### The effective electron mass of crystals that contain antimony: a search for a given value

Among 11 crystals that contain antimony, a crystal with an effective electron mass of 1.556 mₑ within 0.030 mₑ is sought. The candidates are calculated one after another with PBEsol in VASP. Earlier calculations provide the minimum direct gap for each candidate, as summarized below.

```
candidate  structure  minimum direct gap (eV)
AlSb        wurtzite                      1.0
TlSbF8          Amm2                      1.6
LiSbS2           R3m                      1.4
CaSb2O6        P-31m                      3.1
Na2BiSbO6         R3                      0.7
InSbSe3           Cc                      1.0
B6Sb5P          P31m                      1.0
Al2InSb3          Cm                      0.6
SrBiSbO6        P312                      2.0
CsSbO2          C2/c                      2.4
ScSbO4           I-4                      3.6
```

Earlier results indicate that, within crystals that contain antimony, the effective electron mass mostly rises with the minimum direct gap: those with a larger minimum direct gap have a larger effective electron mass. The search was directed on this basis.

Calculation of LiSbS2 as the first candidate yields 0.781 mₑ.

This result is too low, so a crystal with a larger minimum direct gap is taken next: CaSb2O6, with a minimum direct gap of 3.1 eV. It gives 0.392 mₑ.

Contrary to expectation, the calculation of CaSb2O6 moves the result away from the target. The minimum direct gap is thus not all that counts, and the search is continued. To raise the result, a crystal with a larger minimum direct gap is selected: ScSbO4 (3.6 eV). Its calculation yields 1.553 mₑ.

This crystal meets the target within the tolerance and is thus the one being looked for.